The aim is to find the biaxial strain in the (100) plane at which the maximum zone-centre phonon frequency without LO shift of CsPbIBr2 (P4/mmm) reaches 82.39 cm⁻¹, to within 0.10 cm⁻¹. This is determined from calculations with PBE+D3 in CP2K. Calculations are available only at -0.8, 0, +0.8 and +1.6 %.

A first run at -0.8 % yields 93.85 cm⁻¹. A value above the target from the first run, taken at an end of the range, leaves only one direction open. Next in that direction is 0 %, with a result of 82.69 cm⁻¹.

The change was in the right direction but insufficient. At +0.8 %, further along, the result is 82.42 cm⁻¹. This meets the target within the tolerance, so the search is complete after three runs.